We look for the biaxial strain in the (001) plane that brings the density of TiC (rock salt) to 4.70 g/cm³, within 0.01 g/cm³, calculating each setting with MACE-MPA-0 in MACE 0.3.16. The settings available for the runs are -1.2, 0, +1.2 and +2.4 %, and no others.

Run one is at +1.2 %. It gives 4.80 g/cm³. Our value is too high, and stretching a crystal usually lowers its density. The search therefore moves to +2.4 %, where we get 4.70 g/cm³. This meets the target of 4.70 g/cm³ within the tolerance. The search is complete.